We look for a crystal with a transverse speed of sound of 4.10 km/s, within 0.10 km/s, among 10 crystals of space group Pm, calculating one candidate after another with PET-MAD-S 1.6 in UPET.

Previous calculations supply the mean nearest-neighbour distance of all the candidates, gathered in the table below.

| candidate | mean nearest-neighbour distance (Å) |
|---|---|
| ScAl2InN4 | 1.943 |
| Cd6TeSe3S2 | 2.610 |
| Si2Ge4SnPb | 2.477 |
| SiGe4Sn2Pb | 2.561 |
| Ga6Sb3AsP2 | 2.472 |
| GaAl3As4 | 2.456 |
| Al2GaIn2B3P8 | 2.175 |
| In2BSb2As | 2.428 |
| CdSn2Pb3S6 | 2.820 |
| Cu3Ag2PdSn2 | 2.723 |

Looking at earlier results for crystals of space group Pm, a larger mean nearest-neighbour distance generally comes with a lower transverse speed of sound. This trend, limited to crystals of space group Pm, shapes the search.

First up is CdSn2Pb3S6: its transverse speed of sound comes out at 1.79 km/s. The result falls short, pointing to a crystal with a smaller mean nearest-neighbour distance. We take Al2GaIn2B3P8, at 2.175 Å, and obtain 4.08 km/s. That settles it: this is the crystal that meets the target of 4.10 km/s.